# Searching crystals of three elements for a given band gap

A crystal is sought among 8 crystals of three elements whose band gap lies within 0.06 eV of 3.26 eV. The candidates are calculated in turn with HSE06, run in VASP. The structures were not relaxed with the method used here but were obtained earlier with PBEsol. The mean atomic mass of each candidate is known beforehand. The values are:

| candidate | structure | mean atomic mass (u) |
|---|---|---|
| Sc2SeO2 | I4/mmm | 40.18 |
| LiMgAs | half-Heusler | 35.39 |
| ScInN2 | P-4m2 | 46.95 |
| InAlSb2 | I-42d | 96.33 |
| Sr3SbAs | Pm-3m | 91.91 |
| Bi4Te3S3 | Cm | 131.49 |
| ScBiO3 | P3m1 | 60.39 |
| CaMg2N2 | P-3m1 | 23.34 |

For crystals of three elements, earlier results suggest that a higher mean atomic mass usually comes with a smaller band gap, so the choice follows that trend. The first candidate is InAlSb2. Its band gap comes out as 1.35 eV. The value is too low. Moving to a lower mean atomic mass, we calculate CaMg2N2, whose mean atomic mass is 23.34 u, and obtain 3.28 eV. Since this value is within the tolerance of the target, the crystal is the one sought, found after two runs.